# A crystal with a set maximum zone-centre phonon frequency without LO shift among crystals that contain titanium

Search among 10 crystals that contain titanium for a maximum zone-centre phonon frequency without LO shift of 573.6 cm⁻¹ within 20.0 cm⁻¹, calculating one candidate at a time with LDA in VASP. Each candidate already has a calculated mean nearest-neighbour distance, listed below.

| candidate | mean nearest-neighbour distance (Å) |
|---|---|
| TiW (Cmmm) | 2.675 |
| TiTaRu2 (Heusler) | 2.664 |
| Ti3Hg (Cu3Au type) | 2.854 |
| ZrTiPb2O6 (P4mm) | 2.057 |
| ZrTiSn2O6 (P4mm) | 2.017 |
| BaCaTi2O6 (Fm-3m) | 2.105 |
| ZrTiGe2O6 (P4mm) | 1.968 |
| TiTa (Cmmm) | 2.778 |
| TiSi3Ge4 (P-43m) | 2.409 |
| BaTiO3 (cubic perovskite) | 2.133 |

In earlier results for crystals that contain titanium, the maximum zone-centre phonon frequency without LO shift is mostly lower when the mean nearest-neighbour distance is larger. This is used to pick candidates.

Ti3Hg first: 244.8 cm⁻¹.

The value lies below the target, and a candidate with a smaller mean nearest-neighbour distance is taken: TiSi3Ge4 (2.409 Å), which gives 367.6 cm⁻¹.

That is too low, so the next candidate has a smaller mean nearest-neighbour distance: BaTiO3, with 2.133 Å. It gives 476.7 cm⁻¹.

The result is too low, so ZrTiSn2O6 follows, its mean nearest-neighbour distance smaller at 2.017 Å. Result 830.4 cm⁻¹.

By a straight line through the last two points, the target lies near 2.101 Å in mean nearest-neighbour distance. BaCaTi2O6 (2.105 Å) is nearest and gives 828.4 cm⁻¹.

For the wanted crystal, the search rule and the results so far give a mean nearest-neighbour distance between 2.105 Å and 2.133 Å. All untried candidates lie outside this range, so the search ends without a match. BaTiO3 came closest, at 476.7 cm⁻¹.